For CoBiO3 (P4mm), we look for the pressure at which the change in volume per atom comes to -7.78 % within 0.30 %. All runs use PBEsol and are done in VASP. Runs can be done at 3, 6, 9 and 12 GPa, but not at any setting in between or beyond.

Our starting point is 3 GPa, which gives -2.50 %. Starting at one end of the range gave a value above what we want. From here the search can only go one way, so we try 9 GPa. The result is -6.36 %. A straight line through the last two runs reaches the target at about 11.2 GPa. The nearest available setting is 12 GPa, which gives -7.86 %. This result is close enough, so no further runs are needed.